Search for a target formation energy among crystals that contain niobium

Which of 15 crystals that contain niobium has a formation energy of -0.34 eV/atom, within 0.08 eV/atom? To answer this, the formation energy is computed for each candidate in turn, with PBEsol in the unnamed code. The candidates and their volumes per atom, taken from earlier calculations, are as follows.

```
candidate          volume per atom (Å³)
Nb6PbSe16 (Amm2)                   25.4
NbSb5O6 (I4/mmm)                   16.2
LiNbCoO4 (P4_322)                  10.7
ZrNb5N6 (P-6m2)                    10.6
NbCu3S4 (I-42m)                    18.1
Ta2NbMo3 (P4/mmm)                  16.3
NbW3O8 (Cm)                        12.3
Ta2NbVSe16 (I422)                  21.7
TaNbC2 (P4/mmm)                    11.0
TaNbP2O8 (Immm)                     9.5
Na2TaNbO6 (R-3)                    11.8
ZrNb3N4 (P-6m2)                    10.7
Nb2VN3 (C2/m)                       9.9
NbBiSe4 (Cmmm)                     27.5
NbAlW (P-6m2)                      16.4
```

For crystals that contain niobium, a larger volume per atom has in earlier results usually been accompanied by a higher formation energy. The next candidate was selected accordingly.

The first candidate is NbW3O8, with a calculated formation energy of -2.01 eV/atom.

Since the result is too low, Nb6PbSe16 is chosen next for its larger volume per atom of 25.4 Å³. Its calculated value is -0.45 eV/atom.

By a straight line through the last two points, the target corresponds to a volume per atom of about 26.3 Å³. NbBiSe4, with 27.5 Å³, is the closest of the remaining crystals and gives -0.32 eV/atom.

Its value lies within the tolerance, and it is thus the crystal sought.